## Matching a wanted mean nearest-neighbour distance in ZrMo3N4 (P-3m1) by changing the pressure

I search for the pressure that gives ZrMo3N4 (P-3m1) a mean nearest-neighbour distance of 2.1610 Å, within 0.0010 Å. The runs use r2SCAN in the unnamed plane-wave code. The available runs cover 0, 3, 6, 9 and 12 GPa, with nothing in between.

I start at 0 GPa and get 2.1841 Å. So far the value comes out too high. I choose 3 GPa next because pressure usually brings the atoms closer together, and it gives 2.1780 Å. A straight line through the last two runs reaches the target at about 11.4 GPa. The nearest setting available is 12 GPa, and it gives 2.1609 Å. That is within the tolerance, and the search stops here.